At what biaxial strain in the (100) plane does Zr3N2O3 (Cmc2_1) arrive at a minimum direct gap of 2.67 eV, give or take 0.01 eV? The search below answers this with LDA calculations in SIESTA. The crystal structures used here had previously been brought to equilibrium with PBEsol. Because runs can only be performed at -2, -1, 0, +1 and +2 %, the question comes down to choosing among these settings.

The first run, at 0 %, gives 2.75 eV. That is too high, but a single run does not reveal which way to go, so a second run follows at −1 %. It gives 2.67 eV. The result sits close enough to the target to count as a hit, and the search finishes after two runs.